For Zr2ZnAl2Ni (C2/m), the biaxial strain in the (001) plane is varied until the density comes within 0.01 g/cm³ of 6.27 g/cm³, with each setting calculated in GPAW at the PBEsol level. No setting other than -3, -2, -1 and 0 % can be used in a run.

The initial setting is 0 %, for which the calculation gives 6.06 g/cm³. Because stretching a crystal usually lowers its density and the current value is too low, -1 % is chosen for the next run. It yields 6.12 g/cm³.

A linear estimate places the target at about -3.5 %. Since -3 % is the nearest setting available, the next run is made there, with a result of 6.27 g/cm³. This is within the tolerance around the target of 6.27 g/cm³, and the search is ended after three runs.